The question is at which biaxial strain in the (0001) plane the maximum zone-centre phonon frequency without LO shift of NbN (WC type) reaches 522.86 cm⁻¹, to within 0.80 cm⁻¹. We answer it by calculation with r2SCAN in the unnamed code. It is worth stating the constraint explicitly: the only settings available for runs are -0.5, 0, +0.5 and +1 %.

Starting at 0 %, we find 534.28 cm⁻¹. We are too high, but one run does not show which direction lowers the value. A second run at +0.5 % gives 528.61 cm⁻¹. A linear estimate from the last two runs puts the target at roughly +1.01 %. The nearest setting is +1 %, which gives 522.77 cm⁻¹. That meets the tolerance, and we can stop after three runs.